Finding the biaxial strain in the (001) plane that gives Li4CrFe3O8 (P2/m) a set volume per atom

At which biaxial strain in the (001) plane does the volume per atom of Li4CrFe3O8 (P2/m) come to 8.86 Å³, within 0.02 Å³? We find out with r2SCAN in VASP. We restrict the search to the settings we can compute, which are -2.4, -1.6, -0.8 and 0 %.

Run one uses 0 % and yields 8.97 Å³. Physics points the way here: stretching a crystal usually gives it more volume. With the value too high, we pick -0.8 %. The result is 8.87 Å³. This lies within the tolerance of the target, so the search ends.